Among 9 films with (010) faces, a crystal with an ionisation energy of 5.6 eV ± 0.1 eV is sought. Candidates are calculated one after another using GPAW 26.7.0 at the PBEsol level. The table below lists the band gap of the candidates, as determined in earlier calculations.

```
candidate         crystal structure    film  band gap (eV)
Ge2SnSe3(010)                    Cm   4.0 Å           1.03
BiSbSe3(010)                     Cc   7.5 Å           1.01
Cd3SeS2(010)                   Imm2  12.6 Å           1.23
Hg6Te5Se(010)                    Cm   6.8 Å           0.75
ZnSiS3(010)                      Cc  22.2 Å           1.69
AgBi2S3Br(010)               P2_1/m  10.0 Å           1.09
Sr2CN2Cl2(010)                 C2/m   4.2 Å           3.32
Bi4PClO4(010)                  C2/m   7.7 Å           1.01
Ga2In2SbAs3(010)                 Cm   6.3 Å           0.18
```

For films with (010) faces, earlier results indicate that the ionisation energy is mostly higher where the band gap is larger. The candidates are chosen on this basis. Starting with Ge2SnSe3(010), a value of 4.9 eV was obtained. To bring the value up, the next pick had a larger band gap. It was ZnSiS3(010), whose band gap was 1.69 eV, and the result was 6.0 eV. Joining the last two results by a straight line, the target corresponds to a band gap of approximately 1.45 eV. The calculation for Cd3SeS2(010), the nearest remaining candidate at 1.23 eV, gave 5.8 eV. As the last result is too high, AgBi2S3Br(010), with a smaller band gap (1.09 eV), was calculated next and gave 5.3 eV. The range from 1.09 eV to 1.23 eV is indicated for the band gap of the wanted crystal by the results so far and by the rule used to guide the search. No untried candidate is found in that range, so the search is closed without a result. The closest value obtained was that of Cd3SeS2(010), 5.8 eV.